Locating the target band gap in a screen of crystals of space group R-3

This report tracks a search among 12 crystals of space group R-3 for a band gap of 4.7 eV within 0.2 eV, using r2SCAN in the unnamed plane-wave code, one candidate per run. Known mean atomic masses of the candidates:

| candidate | mean atomic mass (u) |
|---|---|
| MgGeSe3 | 67 |
| CoPtBr6 | 92 |
| AgBiO3 | 73 |
| HfPdO3 | 67 |
| Na2TaAsO6 | 40 |
| MnCoF6 | 28 |
| Y2ZnNiO6 | 40 |
| NbGaBr6 | 80 |
| TiZnF6 | 28 |
| MgGeO3 | 29 |
| MgGeS3 | 39 |
| CaSnO3 | 41 |

For crystals of space group R-3, earlier results link a higher mean atomic mass mostly to a smaller band gap. The next candidate is chosen accordingly.

1. The first candidate is CaSnO3, with a band gap of 3.8 eV.
2. The value falls short, so we choose a lower mean atomic mass. MgGeO3, with 29 u, gives 4.9 eV.

This crystal is therefore the one looked for. Search complete after two runs.